**The volume per atom of HfTa2C3 (P-3m1) and the strain along [1-100] under uniaxial stress needed to reach a given value**

The question for HfTa2C3 (P-3m1) is this: at which strain along [1-100] under uniaxial stress does its volume per atom come to 11.407 Å³, within 0.005 Å³? Calculations with PBE in CP2K will tell us. The only settings at which we can run the calculation are -1.5, -1, -0.5 and 0 %.

The first run, at 0 %, gives 11.440 Å³.

So far the result is too high. Physics tells us that stretching a crystal usually gives it more volume, and following that hint we move to -1 %, where the value comes out at 11.377 Å³.

Fitting a straight line to the last two points, we expect the target at about -0.52 %, so the next run is at -0.5 %, the nearest available setting. It yields 11.409 Å³.

This meets the target of 11.407 Å³ within the tolerance, which brings the search to an end.